## Target minimum direct gap in crystals that contain antimony

We look for a minimum direct gap of 2.38 eV, within 0.08 eV, among 14 crystals that contain antimony. Each candidate gets its own PBE calculation in FLEUR MaX-R8.1. All structures come from an earlier relaxation with r2SCAN.

The following table gives the mean atomic mass, known in advance, for all candidates:

\begin{tabular}{lr}
\hline
candidate & mean atomic mass (u) \\
\hline
Al2InSb2As (Cm) & 81.2 \\
K3Sb (P6\_3/mmc) & 59.8 \\
Na3Sb (P6\_3/mmc) & 47.7 \\
Li3Sb (Fm-3m) & 35.6 \\
NaSbF4 (R-3m) & 36.8 \\
Na3Sb (Fm-3m) & 47.7 \\
Li3SbS4 (I-43m) & 33.9 \\
GaAlSb2 (P-4m2) & 85.1 \\
AlIn2SbP2 (Imm2) & 73.4 \\
La2BeSb2Te (P-6m2) & 109.7 \\
Al3SbAs2 (I-4m2) & 58.8 \\
Na3SbS4 (I-43m) & 39.9 \\
B6Sb (R-3m) & 26.7 \\
K3Sb (Fm-3m) & 59.8 \\
\hline
\end{tabular}

Among crystals that contain antimony, those with a higher mean atomic mass mostly have a smaller minimum direct gap. We use this trend to choose the next candidate. GaAlSb2 is calculated first and gives 0.52 eV. The result is below the target, so we pick a crystal with a lower mean atomic mass. This is Na3SbS4, with 39.9 u. It yields 2.02 eV. The last two results, joined by a straight line, suggest a mean atomic mass of about 29.1 u. Next is B6Sb, whose mean atomic mass of 26.7 u comes nearest. It gives 2.37 eV. This crystal is the one we were looking for. The search ends after three runs.